This search looks for the pressure that gives Cu (fcc) a volume per atom of 11.209 Å³, within 0.020 Å³. All runs use SCAN in GPAW 26.7.0. The available settings are 0, 1.5, 3 and 6 GPa. No others can be run.

Starting point: 0 GPa. Result: 11.404 Å³. Pressure lowers the volume per atom. The value so far is too high. So 1.5 GPa is tried next. It gives 11.303 Å³.

Drawing a straight line through the two latest runs points to about 2.9 GPa. So the next run is at 3 GPa, which gives 11.206 Å³. The target was 11.209 Å³. This result is within the tolerance. No further runs are needed.